The question is which of 14 point defects in crystals that contain iodine has a maximum gap near the Fermi level of 3.365 eV within 0.100 eV. To answer it, we calculate the maximum gap near the Fermi level with PBEsol in GPAW 26.7.0, taking the candidates one by one. The following table summarises the distance to the site's neighbours for all candidates, as obtained in earlier calculations.

```
candidate	crystal structure	defect	mean distance to neighbours (Å)
CsRbIBr	P4/mmm	Cl-doped, cell of 32 atoms	3.5725
BaNa4S2I2	P4/mmm	12.5% Te	3.5385
AsI3	–	Ge-doped, sheet, cell of 32 atoms	2.8501
KI	Immm	Se-doped, −2.25% biaxial strain in the (110) plane, cell of 32 atoms	3.3986
SrLi4Se2I2	P4/mmm	S-doped, cell of 36 atoms	3.0339
CdI2	–	12.5% S, sheet	2.5865
ZnCdAsI	R3m	Al-doped, cell of 28 atoms	2.3825
RbI	CsCl type	Ba-doped, cell of 32 atoms	3.6441
Cs2SnI6	Fm-3m	In-doped, cell of 36 atoms	2.9081
SrCaAsI	Pmm2	25% Ag, +1% biaxial strain in the (001) plane	2.4487
BaI2	P-62m	Br-doped, cell of 27 atoms	3.2942
NaI	I4/mmm	Hg-doped, −1.2% biaxial strain in the (001) plane, cell of 32 atoms	3.2214
GaCuI4	I-4	Zn-doped, cell of 30 atoms	2.6158
TlPbI3	Cmcm	8.33% Se	2.9223
```

Within point defects in crystals that contain iodine, earlier results show that a larger maximum gap near the Fermi level is mostly found together with a larger distance to the site's neighbours, and we let this guide the choice.

We start with S-doped SrLi4Se2I2, whose maximum gap near the Fermi level comes out as 2.459 eV. As the last result is too low, we pick Br-doped BaI2, whose distance to the site's neighbours of 3.2942 Å is larger, and find 2.809 eV. Since the value is too low, the search turns to a larger distance to the site's neighbours, choosing BaNa4S2I2 with 12.5% Te (3.5385 Å). It gives 2.035 eV. Against the rule of thumb, the result for BaNa4S2I2 with 12.5% Te moved away from the target, so the distance to the site's neighbours alone does not settle the matter. We proceed with the next step. To raise the result, a candidate with a larger distance to the site's neighbours is selected: Ba-doped RbI (3.6441 Å), giving 3.383 eV. Since this is within the tolerance of the target, this crystal is the one we were looking for.